The pressure is varied until the calculated density of TaSe2 (R3m) comes within 0.060 g/cm³ of 9.042 g/cm³. All runs use r2SCAN+D3(BJ) in the unnamed code. The admissible settings for a run are limited to 0, 2, 4, 6 and 8 GPa.

The first run, at 8 GPa, gives 9.608 g/cm³. At this stage the result was too high. It is known that pressure raises the density. Accordingly, the search moved to 4 GPa, where the calculated value was 9.152 g/cm³. Since the last step moved toward the target without reaching it, the setting is taken further, to 2 GPa, giving 8.865 g/cm³. Between the adjacent settings 2 GPa and 4 GPa the calculated value passes the target of 9.042 g/cm³, but neither result is within the tolerance. Interpolating linearly gives an estimated setting of about 3.2 GPa. The closest result obtained is that for 4 GPa, 9.152 g/cm³.

The runs described above are listed in the following table in the order in which they were carried out.

| pressure (GPa) | density (g/cm³) |
|---|---|
| 8 | 9.608 |
| 4 | 9.152 |
| 2 | 8.865 |